The task is to find which of 12 films that contain zinc has an electron affinity of 4.461 eV, within 0.040 eV. The electron affinity is calculated for one candidate at a time, with r2SCAN in GPAW.

We begin from the band gaps obtained in earlier calculations, shown for each candidate in the table that follows.

```
candidate         crystal structure    film  band gap (eV)
MgZn2CdS4(010)                   Cm   9.8 Å           2.93
Zn3TeSeS(100)                  Imm2   8.1 Å           2.02
ZnHg2Te3(010)                  Imm2  20.6 Å           0.73
ZnPbS2(11-20)                   R3m   3.9 Å           2.26
ZnS(110)                zinc blende   5.7 Å           2.84
ZnCdTeSe(11-20)                 R3m   6.4 Å           1.95
ZnSnAsP(010)                     Cc   4.1 Å           1.21
Zn2HgTe3(11-20)                P3m1   8.8 Å           1.65
Zn2BeSeS2(11-20)               P3m1   5.6 Å           2.65
ZnGa2S4(101)                  I-42m   9.3 Å           2.47
ZnHgTeSe(11-20)                P3m1  10.8 Å           1.19
Zn3Se2S(100)                 Cmc2_1  11.7 Å           2.65
```

Earlier results for films that contain zinc show that those with a larger band gap mostly have a smaller electron affinity, and we use this to guide the choice of the next candidate. Zn3TeSeS(100) is calculated first, and its electron affinity is 3.530 eV. Since the result is below the target, we turn to a crystal with a smaller band gap, namely ZnHg2Te3(010) (0.73 eV). It gives 4.442 eV. This crystal satisfies the target of 4.461 eV, which ends the search.